**Finding the share of Mo replaced by Hf that gives WMo3Se3S5 (Pm) a target lattice parameter a**

The task is to find the share of Mo replaced by Hf at which the lattice parameter a of WMo3Se3S5 (Pm) reaches 5.6069 Å, within 0.0400 Å. Each run is a PBE+D3(BJ) calculation in the unnamed plane-wave code. Calculations can be performed at 0, 33.3, 66.7 and 100 % only.

The first run, at 0 %, gives 5.5333 Å. With the first run at an end of the range and its value too low, only one direction is left to explore. The workflow continues with 66.7 %: 5.8970 Å. Between 0 % and 66.7 % the result crosses the target, so 33.3 % is tried next and gives 5.7180 Å. Between 0 % and 33.3 % the result passes the target of 5.6069 Å, but both values stay outside the tolerance and no further setting is available. The best result is 5.5333 Å, at 0 %. A straight line through the two results reaches the target at about 13 %.

The table below lists all runs described above, in the order in which they were made.

| share replaced (%) | a (Å) |
|---|---|
| 0 | 5.5333 |
| 66.7 | 5.8970 |
| 33.3 | 5.7180 |